Among 10 crystals that contain niobium, we seek one whose elastic constant C44 is 49.65 GPa, to within 6.00 GPa. Runs in the unnamed code with PBEsol give the elastic constant C44 candidate by candidate. From earlier calculations, the candidates have the following formation energies:

\begin{tabular}{lrr}
\hline
candidate & structure & formation energy (eV/atom) \\
\hline
Nb2Ru & I4/mmm & -0.17 \\
TiNbB4 & P6/mmm & -0.98 \\
TaNbMoP3 & P-6 & -0.96 \\
Nb8In & I4/mmm & 0.01 \\
HfTi2NbN4 & P4/mmm & -1.70 \\
Nb3AlC2 & P6\_3/mmc & -0.64 \\
NbNiGe & P6\_3mc & -0.48 \\
TaNbW2 & F-43m & -0.07 \\
Ti3Nb3Bi2 & R32 & -0.11 \\
TiTaNbRu3 & P4mm & -0.42 \\
\hline
\end{tabular}

For crystals that contain niobium, earlier results link a higher formation energy to a lower elastic constant C44 in most cases. The search uses this to pick candidates.

1. The first calculation treats NbNiGe and yields 92.18 GPa.
2. That is too high, so the next candidate has a higher formation energy: Nb2Ru, at -0.17 eV/atom. It gives 72.01 GPa.
3. Since the value is too high, we choose Nb8In, whose formation energy is higher at 0.01 eV/atom. Its result is 54.07 GPa.

The value falls within the tolerance, which makes this the crystal the search looks for.